Finding the right strain along [0001] under uniaxial stress for a chosen volume per atom in MoP (WC type)

The aim here is to find the strain along [0001] under uniaxial stress at which MoP (WC type) has a volume per atom of 14.383 Å³, give or take 0.007 Å³, using calculations with r2SCAN in GPAW. Only certain settings are open to the calculations here, namely -2.4, -1.6, -0.8 and 0 %.

At -2.4 %, the starting point, the result is 14.340 Å³. So far the value is too low. Since stretching a crystal usually gives it more volume, the next setting to try is -1.6 %, which gives 14.382 Å³. That is within the tolerance, so the search stops here.